We want to know at which pressure the mean nearest-neighbour distance of Mg2Si (antifluorite) comes to 2.72 Å, allowing 0.01 Å either way. r2SCAN calculations in VASP will tell us. You can only run the calculation at the following settings: 0, 1.5, 3 and 4.5 GPa.

At 0 GPa, the first calculation gives 2.74 Å. We move to 3 GPa, since the value so far is too high and pressure usually brings the atoms closer together. This run gives 2.70 Å. Drawing a straight line through the last two results, we expect the target at about 1.5 GPa. We run at the closest available setting, 1.5 GPa, and get 2.72 Å. The result is within the tolerance, and the search is finished after three runs.